**Finding the share of Mg replaced by Cd that gives Mg3Zn5O8 (Pm) a chosen density**

The goal is to find the share of Mg replaced by Cd that gives Mg3Zn5O8 (Pm) a density of 5.83 g/cm³, within 0.09 g/cm³. Calculations with r2SCAN in VASP 6.6.1 are used for this. Runs are possible only at the following settings: 0, 33.3, 66.7 and 100 %.

The search begins at 66.7 %. Here the result is 5.67 g/cm³. The result is below the target. With only one run, the direction is not yet known. A second run at 33.3 % gives 5.17 g/cm³.

The result got worse after the last step. So I went the other way, to 100 %. There the result is 6.11 g/cm³. No setting meets the target of 5.83 g/cm³. It falls between the results for 66.7 % and 100 %, which are neighbours. Both results miss the tolerance. The best choice is 66.7 %, which gives 5.67 g/cm³. Linear interpolation puts the target at about 79 %.